# Tuning the strain normal to the plane of VRu (CsCl type) through the biaxial strain in the (001) plane

To find the biaxial strain in the (001) plane at which VRu (CsCl type) attains a strain normal to the plane of -1.3 %, within 0.3 %, we performed a series of r2SCAN calculations with VASP 6.6.1. Since runs are possible only at -2, -1, +1 and +2 %, the answer is restricted to these values.

At -2 %, the initial run gives 3.1 %.

It is known that a crystal that is stretched in a plane usually gets thinner across it. As the current result was too high, this pointed to +1 % as the next setting, and the run there gave -1.2 %. The result is thus within the tolerance, and the search concluded after two runs in total.